Using PBE in CP2K, we searched for the pressure at which NaLiNb2O6 (R3) has a mean nearest-neighbour distance of 1.9541 Å, within 0.0010 Å. Only 0, 1.5, 3, 4.5 and 6 GPa are available as settings for the runs.

The first run, at 0 GPa, gives 1.9680 Å. The current result is too high. Because pressure usually brings the atoms closer together, the search moved to 1.5 GPa, which gave 1.9665 Å. The step was in the right direction but too short. A run at 4.5 GPa gives 1.9564 Å. We went further in the same direction, to 6 GPa. This gives 1.9514 Å. No available setting reaches 1.9541 Å within the tolerance. The two neighbouring settings 4.5 GPa and 6 GPa give results on either side of it. Of these, 4.5 GPa is closer, with 1.9564 Å. Linear interpolation places the target at about 5.2 GPa.